### Search over strain along [0001] under uniaxial stress for a chosen Fermi velocity of Si2GeC (P3m1)

For Si2GeC (P3m1), the strain along [0001] under uniaxial stress that gives a Fermi velocity of 4.462 ×10⁵ m/s, within 0.030 ×10⁵ m/s, is sought with r2SCAN calculations in VASP. The search is limited to runs at -3.6, -2.4, -1.2 and 0 %.

At 0 %, the result is 4.720 ×10⁵ m/s. The first run used the extreme setting and gave a value that is too high, so only settings on one side remain. The next is -1.2 %, which gives 4.475 ×10⁵ m/s. That is close enough to 4.462 ×10⁵ m/s, within tolerance, so no further run is made.